Here is a search problem. Which of these 13 crystals that contain sodium has a band gap of 1.170 eV to within 0.100 eV? We answer it with Quantum ESPRESSO at the LDA level, one candidate after another. A relaxation with r2SCAN provided the crystal structures for these calculations.

To guide the choice, we use the mean atomic mass, which is known for all candidates:

```
candidate	mean atomic mass (u)
NaLiTa2Se6 (Cmmm)	86.6
NaCaP (P-62m)	31.3
NaSr2SiCl (P4mm)	52.4
NaSrHfNbO6 (F-43m)	47.8
NaGeI3 (R3m)	95.3
BaNa6As (R-3m)	43.8
Na2MgPb (P6_3/mmc)	69.4
Na3In2CoO6 (C2/m)	37.8
BaNa6Sb (R-3m)	49.6
NaIrS2 (P-3m1)	69.8
NaSbO2 (C2/c)	44.2
NaLiY2S4 (C2/m)	42.0
NaNO3 (R-3c)	17.0
```

For crystals that contain sodium, earlier results show the mean atomic mass and the band gap mostly moving in opposite directions, so a higher mean atomic mass suggests a smaller band gap. That guides our choice.

Starting with NaIrS2, we get 0.920 eV.

Since the result is too low, NaSr2SiCl comes next. Its mean atomic mass of 52.4 u is lower. The calculation gives 0.000 eV.

Contrary to what we expected, NaSr2SiCl is further from the target. Clearly, more than the mean atomic mass matters. Being below the target, the result points to a lower mean atomic mass. For NaCaP (mean atomic mass 31.3 u), the calculation gave 1.212 eV.

So this crystal is the one we were looking for.